This search aims to find which of 9 crystals that contain oxygen reaches a band gap of 5.09 eV, to within 0.20 eV. The calculations use MS2 in VASP 6.6.1, one crystal after another.

The table below lists the mean atomic mass of each candidate, which is already known.

| candidate | structure | mean atomic mass (u) |
|---|---|---|
| Sr2HfSnO6 | C2/m | 56.8 |
| HfGeO4 | Cmmm | 52.5 |
| SnO2 | C222_1 | 50.2 |
| Y4BiAsO4 | C2/m | 70.4 |
| TaRuPb2O6 | P4/mmm | 79.2 |
| BaCaZr2O6 | I-42m | 45.6 |
| Si2GeO6 | C2 | 25.0 |
| Mg2TiO4 | spinel | 22.9 |
| MgSiO3 | Imm2 | 20.1 |

Earlier results for crystals that contain oxygen offer a useful guide: among them, a higher mean atomic mass mostly goes with a smaller band gap. That pattern shapes the choice of which candidate to try. To start with, SnO2 is calculated and gives 2.54 eV. Being too low, the result points towards a lower mean atomic mass, so Mg2TiO4 is tried next. Its mean atomic mass is 22.9 u, and it yields 4.78 eV. The result falls short, which calls for a crystal with a lower mean atomic mass. The choice falls on MgSiO3, at 20.1 u, and the calculation gives 5.14 eV. The result sits close enough to the target to settle the matter, and the search ends with this crystal after three runs.